### Screening crystals that contain copper for a target Debye temperature

Which of 13 crystals that contain copper has a Debye temperature of 162.3 K, within 10.0 K? The Debye temperature is calculated with PET-MAD-S 1.6 in UPET 0.3.1, one candidate at a time. The table below gives the known mean atomic mass of each candidate.

| candidate | mean atomic mass (u) |
|---|---|
| Al4CuMo (I4/mmm) | 44.6 |
| AlCuRu2 (Heusler) | 73.2 |
| Cd2Cu4Si2Te7Se (P1) | 94.2 |
| CoCuSeO (R3m) | 54.4 |
| CuRh3 (Cu3Au type) | 93.1 |
| CuAg5As2S8 (C2) | 63.1 |
| Cu2PtO4 (I4_1/a) | 55.2 |
| CuAsS2 (Pnma) | 50.6 |
| GaCuSeS (Pmm2) | 61.1 |
| Cu3Ag (Cu3Au type) | 74.6 |
| CaZn2Cu3 (Cmmm) | 60.2 |
| MgHfCu2Te4 (I-4) | 105.0 |
| Cu4SiGeTe6 (Cm) | 93.4 |

Earlier results for crystals that contain copper show that a higher mean atomic mass mostly comes with a lower Debye temperature. This trend guides the choice of candidates.

For CuRh3, the first candidate, the Debye temperature comes out as 387.6 K. With the result too high, the search turns to a higher mean atomic mass. MgHfCu2Te4, with 105.0 u, gives 146.1 K. With the result too low, the search turns to a lower mean atomic mass. Cd2Cu4Si2Te7Se, with 94.2 u, gives 192.8 K. Outcome of the screening: no match. Expected range of mean atomic mass, from the results and the search rule: 94.2 u to 105.0 u. Untried candidates in that range: none. Closest computed value: 146.1 K, for MgHfCu2Te4.